The volume per atom of Si6SnC (P-42m) depends on the biaxial strain in the (001) plane. We look for the biaxial strain in the (001) plane at which it equals 19.560 Å³, within 0.010 Å³. All runs use GFN1-xTB in tblite. Only the settings -1.5, -1, -0.5 and 0 % are available for the calculations.

Start with a run at 0 %. This gives 19.718 Å³.

The value so far is too high. We know that stretching a crystal usually gives it more volume. This tells us which side to search. The next setting is -1 %, and it gives 19.559 Å³.

The value matches the target within the tolerance. The search is complete after two runs.